Which of 15 crystals of space group Pmm2 has an effective electron mass of 0.32 mₑ, within 0.03 mₑ, was determined by calculating the effective electron mass of the candidates one by one with PBE in the unnamed code.

Below, the minimum direct gap known from earlier calculations is tabulated for each of the candidates.

| candidate | minimum direct gap (eV) |
|---|---|
| SrHgPCl | 0.8 |
| ZnCdSeS | 0.9 |
| Zr2HfSnO8 | 2.4 |
| HfWO5 | 1.5 |
| Ba2TaBiO6 | 2.4 |
| KLaTi2O6 | 2.5 |
| MgZn2Se3 | 1.5 |
| SrCaHf2O6 | 4.1 |
| SrCaTi2O6 | 2.4 |
| Ba2GaPO6 | 1.4 |
| Zr2HfGeO8 | 1.0 |
| Ba2ZrTiO6 | 2.8 |
| KLaZr2O6 | 3.6 |
| SrCaZr2O6 | 3.7 |
| WSnO5 | 1.5 |

The choice of the next candidate was based on earlier results for crystals of space group Pmm2, according to which a larger minimum direct gap is mostly accompanied by a larger effective electron mass.

1. Initially, KLaTi2O6 was calculated, and its effective electron mass was found to be 0.95 mₑ.
2. A crystal with a smaller minimum direct gap was required, since the result was too high. For SrHgPCl, with 0.8 eV, the calculation yielded 0.30 mₑ.

With this value, the crystal sought was found, and no further candidates were examined.